We look for the biaxial strain in the (001) plane at which Ni2PdPtGe4 (Pm) has a volume per atom of 15.19 Å³, within 0.02 Å³. The runs use SevenNet-l3i5 in SevenNet. Admissible settings: -1, 0, +1 and +2 %. No intermediate values can be computed.

The search begins at 0 %, where the value is 15.14 Å³. With the value too low, the next setting is chosen on the side indicated by physics: stretching a crystal usually gives it more volume. This gives +1 %, with the result 15.22 Å³. The search ends without a match. The neighbouring settings 0 % and +1 % give results on either side of 15.19 Å³, and both lie outside the tolerance. The nearer of the two is +1 % (15.22 Å³). Linear interpolation places the target at about +0.6 %.